For Re2WMoO12 (P4mm), the biaxial strain in the (001) plane giving a density of 6.47 g/cm³ (within 0.01 g/cm³) is determined by PBEsol calculations in GPAW. The available settings are limited to -0.8, 0, +0.8 and +1.6 %.

The first run, at 0 %, gives 6.54 g/cm³. Because stretching a crystal usually lowers its density, a value that is too high points to the next setting, +0.8 %. It gives 6.47 g/cm³. This satisfies the target within tolerance, and the search ends.